# Crystals that contain bismuth: selection by minimum direct gap

The aim is to find, among 9 crystals that contain bismuth, one with a minimum direct gap of 2.5 eV within 0.1 eV. Candidates are calculated one at a time with HSE03 in the unnamed code. Before these calculations, the structures were relaxed with PBE, which is not the method used here. For all candidates the mean atomic mass is known in advance, as listed here.

| candidate | mean atomic mass (u) |
|---|---|
| LiTi2BiO6 (P4/mmm) | 40.8 |
| TlBiTe2 (R-3m) | 167.1 |
| BaLiBiTeO6 (F-43m) | 57.7 |
| LiGe2BiO6 (P4/mmm) | 45.7 |
| LiZr2BiO6 (P4/mmm) | 49.4 |
| LiHf2BiO6 (P4/mmm) | 66.9 |
| Sc2AlBiO6 (R3) | 42.2 |
| AgBiO2 (P6_3/mmc) | 87.2 |
| ZrCoBi (half-Heusler) | 119.7 |

Among crystals that contain bismuth, a higher mean atomic mass has in earlier results mostly gone with a smaller minimum direct gap. The search makes use of this.

The first candidate is Sc2AlBiO6, whose minimum direct gap comes out as 3.5 eV. The result exceeds the target, so the search turns to a higher mean atomic mass. With AgBiO2, whose mean atomic mass is 87.2 u, the value is 2.5 eV. The crystal therefore meets the requirement, and the search stops after two runs.